Goal: a band gap of 7.091 eV for CaF2 (fluorite), within 0.040 eV, by adjusting the biaxial strain in the (001) plane. Calculations: PBEsol, VASP 6.6.1. Runs are possible at -2.4, -1.2, 0, +1.2 and +2.4 % and at no other settings.

The first run, at 0 %, gives 7.204 eV.

Too high so far. With only one point the direction is unclear, so the second run is at +1.2 %, giving 7.027 eV. Result of the search: no setting fits. 7.091 eV falls between the results for the neighbouring settings 0 % and +1.2 %, outside the tolerance of both. Closest is +1.2 % (7.027 eV). A straight line through the two results crosses the target at about +0.8 %.